Here we search for the strain along [001] under uniaxial stress at which the uniaxial stress of Zr2CN (P4/mmm) equals 5.78 GPa to within 2.00 GPa, using PBEsol in the unnamed plane-wave code. The settings we can compute are limited to -3, -1.5, +1.5 and +3 %.

To begin with, we calculate at -1.5 % and get -8.14 GPa. So far the result is too low. We know that more stretching needs more tensile stress, and that points the search toward +3 %. The run with +3 % gave 12.91 GPa. Drawing a straight line through the last two results puts the target at about +1.5 %. We run at +1.5 %, the closest setting available, and get 6.96 GPa. This is close enough to the target of 5.78 GPa, and the search ends after three runs.